Objective: the biaxial strain in the (100) plane at which HfSeS (P2/m) has a maximum zone-centre phonon frequency without LO shift of 310.6 cm⁻¹, to within 1.0 cm⁻¹. Method: PBE+D3(BJ) as implemented in VASP. Calculations are available only at the following settings: -3, -1.5, 0, +1.5 and +3 %.

An initial run at -1.5 % gives 316.9 cm⁻¹. The value exceeds the target, and the direction of change is not yet known. A run at +1.5 % gives 304.4 cm⁻¹. A straight line through the last two runs reaches the target at about 0.0 %. The nearest available setting, 0 %, gives 310.4 cm⁻¹. The target of 310.6 cm⁻¹ is thus reached within tolerance after three runs.